For BaHfN2 (R3m), the electronic permittivity depends on the biaxial strain in the (0001) plane. The search seeks an electronic permittivity of 7.335, within 0.020. The calculations use VASP 6.6.1 with PBEsol. The possible settings are -2.4, -1.2, 0, +1.2 and +2.4 %. Values between them were not calculated.

The first run is made at 0 %. The result is 7.154.

The value is below the target. The direction is not yet known, so a second run follows at -2.4 %. The result is 7.327. The value is within the tolerance of the target, so the search stopped.